# Matching a target minimum direct gap within a set of crystals that contain boron

Here the search is over 12 crystals that contain boron for a minimum direct gap of 8.22 eV, allowing 0.20 eV. The calculations are done one at a time with PBEsol in the unnamed code. The table below lists the formation energy of each candidate, as known from earlier calculations.

```
candidate   structure  formation energy (eV/atom)
InCu2BS4          I-4                     -0.4466
AlBN2            P3m1                     -1.0509
LiGeBO4           I-4                     -2.1648
ScGa2BN4           Cm                     -0.7023
NaBF4            Cmcm                     -2.9759
YSc4BN6          P3m1                     -1.3518
CuBS2           I-42d                     -0.4290
Ca3BN3         P4/mmm                     -1.1562
GaBO3            R-3c                     -2.2012
YAlBN3           P3m1                     -0.7580
AlB2N3           P3m1                     -1.0300
AlGaInB5N8         Pm                     -0.5962
```

To choose the next candidate, it helps that for crystals that contain boron a higher formation energy has mostly gone with a smaller minimum direct gap in earlier results.

For the first calculation I took LiGeBO4. The result is 4.97 eV.

The value is below the target. A crystal with a lower formation energy is needed, so I took NaBF4 (formation energy of -2.9759 eV/atom), and it gives 8.19 eV.

That is within tolerance, so this crystal is the answer to the search.